Among 11 crystals of two elements, we look for one with an effective hole mass of 0.13 mₑ, within 0.02 mₑ, calculating the effective hole mass with PBE+rVV10L in VASP 6.6.1 for one candidate at a time.

The following table collects the band gap for each candidate, as obtained in earlier calculations.

```
candidate          band gap (eV)
CaSe (rock salt)            1.99
BP (wurtzite)               0.98
SrTe (rock salt)            1.66
ZrO2 (fluorite)             3.31
CaTe (rock salt)            1.46
BaTe (rock salt)            1.49
GaP (zinc blende)           1.56
InP (wurtzite)              0.54
TiO2 (fluorite)             1.10
HfO2 (fluorite)             3.77
PbTe (rock salt)            0.75
```

Earlier work on crystals of two elements shows that their band gap and effective hole mass mostly rise together: a larger band gap tends to mean a larger effective hole mass. This informs our choice.

Calculating SrTe first, we find an effective hole mass of 0.34 mₑ. The value lies above the target, so we move to InP, whose smaller band gap of 0.54 eV should help. It gives 0.13 mₑ. That result lies within the tolerance, which makes this crystal the one sought. The search took two runs in total.